Among 12 films with (111) faces, we look for one whose electron affinity is 3.637 eV, allowing 0.200 eV. Each candidate's electron affinity is calculated in turn using LDA in Quantum ESPRESSO. For reference, the table lists the band gap of each candidate, taken from earlier calculations.

| candidate | crystal structure | film | band gap (eV) |
|---|---|---|---|
| K2Se(111) | antifluorite | 4.3 Å | 1.94 |
| Na2Te(111) | antifluorite | 8.2 Å | 2.17 |
| PbF2(111) | fluorite | 17.0 Å | 4.05 |
| Ag6SeO2(111) | – | 8 Å, Se at the surface | 0.97 |
| CsLiGeCl6(111) | – | 11 Å, Li at the surface | 1.76 |
| Cu2O(111) | Pn-3m | 4.8 Å | 0.84 |
| Ge(111) | diamond | 19.5 Å, H-capped | 0.23 |
| Ag6SO2(111) | – | 8 Å, S at the surface | 1.01 |
| Cs2TeCl6(111) | Fm-3m | 5.8 Å | 2.50 |
| Ag2O(111) | Pn-3m | 10.7 Å | 0.44 |
| CsAgGeCl6(111) | – | 11 Å, Ag at the surface | 1.41 |
| CaF2(111) | fluorite | 9.2 Å | 6.88 |

To decide which candidate to try, we rely on earlier results for films with (111) faces, in which those with a larger band gap mostly have a smaller electron affinity.

Beginning with CsAgGeCl6(111), we find an electron affinity of 5.999 eV. The result is too high, so we pick PbF2(111), which has a larger band gap of 4.05 eV. Its calculation gives 2.615 eV. Taking the last two results as points on a straight line places the target at a band gap near 3.25 eV. With 2.50 eV, Cs2TeCl6(111) is the nearest remaining candidate. It gives 3.721 eV. This is the crystal we were looking for, so the search ends here after three runs.